The aim is to identify the biaxial strain in its plane for which WS2 (single layer) exhibits a film height of 3.203 Å within 0.004 Å. The calculations employ SevenNet-0+D3(BJ) as implemented in SevenNet 0.13.0. The set of settings at which runs were possible comprises -2, -1, 0, +1 and +2 % and no others.

The first run, at 0 %, gives 3.157 Å. This value is too low, and since a single run does not indicate the direction of change, a second run is made at -1 %. It gives 3.179 Å. A linear estimate from the last two runs gives about -2.1 %. The nearest setting that can be used is -2 %, yielding 3.202 Å. This falls within the tolerance, and the search is accordingly concluded.